To find the strain along [001] under uniaxial stress at which GaInCu2Te4 (I-4) attains a band gap of 0.92 eV, within 0.01 eV, we performed a series of mBJ calculations with VASP. The geometries underlying these results were relaxed with PBEsol in a preceding step. Since runs are possible only at -1.5, 0, +1.5 and +3 %, the answer is restricted to these values.

The first calculation, at 0 %, gives 0.98 eV. This value is too high, and since a single run does not show in which direction to proceed, a second calculation was performed at -1.5 %, giving 0.99 eV.

Since the change went the wrong way, the following run was placed on the opposite side, at +3 %. It gives 0.85 eV. The results at 0 % and +3 % enclose the target, and a run at +1.5 %, between these two, gives 0.92 eV. This is close enough to the target of 0.92 eV to fall within the tolerance, which ended the search.